Among 16 crystals of three elements, we search for one with a density of 3.728 g/cm³, within 0.400 g/cm³, calculating each candidate in turn with PBEsol in GPAW.

Below, each candidate appears with its known mean atomic mass.

| candidate | mean atomic mass (u) |
|---|---|
| Ni6Ge2P (P-62m) | 58.71 |
| NiPtGe2 (Pmn2_1) | 99.76 |
| Hf3AlC (Pm-3m) | 114.89 |
| Ni2PdPt (Pmmm) | 104.72 |
| InAlSb2 (P3m1) | 96.33 |
| Ca4SeO3 (Pm-3m) | 35.91 |
| Al2In3As5 (Imm2) | 77.30 |
| Mg3Cu3Sb4 (P-43m) | 75.06 |
| NbMoAs4 (P2/m) | 81.42 |
| TiNbAl2 (Amm2) | 48.68 |
| Ta3Nb3Ge2 (R32) | 120.85 |
| Ti2SiO6 (C2) | 24.42 |
| TaFeO4 (Cmm2) | 50.13 |
| Nb2PtRu (P4/mmm) | 120.49 |
| Ca2GaSb (Amm2) | 67.91 |
| VPF (Cmmm) | 33.64 |

The search draws on a trend in earlier results for crystals of three elements. Those with a higher mean atomic mass mostly show a higher density.

The search starts with TiNbAl2. Its density is 5.019 g/cm³. To bring the value down, we try Ca4SeO3, with a mean atomic mass of 35.91 u, which is lower. It returns 3.474 g/cm³. With that, the search finds its crystal and ends.